Looking through crystals of space group Pm-3m for a target longitudinal speed of sound

This search goes through 15 crystals of space group Pm-3m, calculating one longitudinal speed of sound at a time with PET-OMAD-S in UPET 0.3.1, until one comes within 0.30 km/s of 5.91 km/s. We start from the volume per atom of each candidate, which earlier calculations have already provided:

| candidate | volume per atom (Å³) |
|---|---|
| La3PbS4 | 24.85 |
| Rb3KF4 | 21.38 |
| TiAl3N4 | 8.61 |
| La3YS4 | 23.44 |
| RbNa3Br4 | 30.87 |
| SrCa3F8 | 13.91 |
| Pb4Te3S | 31.76 |
| CaB6 | 10.05 |
| Na8S3O | 20.65 |
| SrPb3S4 | 25.96 |
| Mg4TeS3 | 19.70 |
| CdPb3F8 | 15.98 |
| Ti3InN4 | 10.20 |
| LuTi3N4 | 10.14 |
| Na4BrCl3 | 23.15 |

In earlier results for crystals of space group Pm-3m, the volume per atom and the longitudinal speed of sound mostly move in opposite directions, so a larger volume per atom points to a lower longitudinal speed of sound. This guides the choice.

A first calculation for Na4BrCl3 gives 4.18 km/s.

The value lies below the target. We therefore choose a crystal with a smaller volume per atom, namely Mg4TeS3 (19.70 Å³), which gives 6.04 km/s.

Mg4TeS3 gives 6.04 km/s, close enough to 5.91 km/s, and the search is complete.